For Ca2TaSbO6 (I4/m), the pressure is varied until the density lies within 0.010 g/cm³ of 5.696 g/cm³. The density at each setting is calculated with PET-OMat-S in UPET. Runs are available only at 0, 2, 4 and 6 GPa.

The first run, at 6 GPa, gives 5.947 g/cm³. The current value is too high, and pressure raises the density. This points to 4 GPa as the next setting. It gives 5.868 g/cm³. A straight line through the last two runs reaches the target at about -0.4 GPa. The nearest available setting, 0 GPa, gives 5.700 g/cm³. The result matches the target of 5.696 g/cm³ within the tolerance, so the search stops after three runs.

For reference, the runs are listed below in the order performed.

| pressure (GPa) | density (g/cm³) |
|---|---|
| 6 | 5.947 |
| 4 | 5.868 |
| 0 | 5.700 |